The question addressed here is at which thickness of a film with (0001) faces the minimum direct gap of AlGaO3 (R-3) comes to 2.863 eV, allowing a deviation of 0.040 eV. Calculations with PBEsol, run in CP2K, are used to answer it. Runs can be carried out at 4.4, 8.8, 13.3 and 17.7 Å and at no other settings.

A first calculation at 17.7 Å returns 3.735 eV. The search began at one end of the settings, where the result turned out too high. Only one direction was left open after that, and the following run, at 13.3 Å, gave 3.709 eV. The last step went in the right direction but not far enough, so the next run is made further on, at 4.4 Å, and gives 2.879 eV. As this lies within the tolerance of the target, the search ended at this point.